The task is to pick out, from 15 crystals of space group I-4m2 that contain silicon, a crystal whose elastic constant C12 is 177.5 GPa within 6.0 GPa. Each candidate is calculated in turn with PET-OMat-S, using UPET. Here is the formation energy of each candidate, as known from earlier calculations:

```
candidate  formation energy (eV/atom)
ZrSi2C3                        −0.048
HfCoNiSi2                      −0.735
Si7Pb3                          0.184
HfCoWSi2                       −0.318
Si4SnC5                         0.011
ZrCoRuSi2                      −0.769
NbSi4C5                        −0.065
Si6GeC7                        −0.171
Si7Ge3                          0.013
Si6PbC7                         0.065
HfSi2C3                        −0.084
TiSi2C3                        −0.117
LaCoAgSi2                      −0.461
HfPtRuSi2                      −0.783
TiSi4C5                        −0.174
```

In earlier results for crystals of space group I-4m2 that contain silicon, the ones with a higher formation energy were mostly the ones whose elastic constant C12 was lower, and that guided the order of the search. First came LaCoAgSi2. Its elastic constant C12 came out at 64.8 GPa. That is too low, so the next candidate has a lower formation energy: HfPtRuSi2, with −0.783 eV/atom. It gave 174.6 GPa. That matches the target of 177.5 GPa within the tolerance, so this is the crystal I was looking for. It took two runs to find it.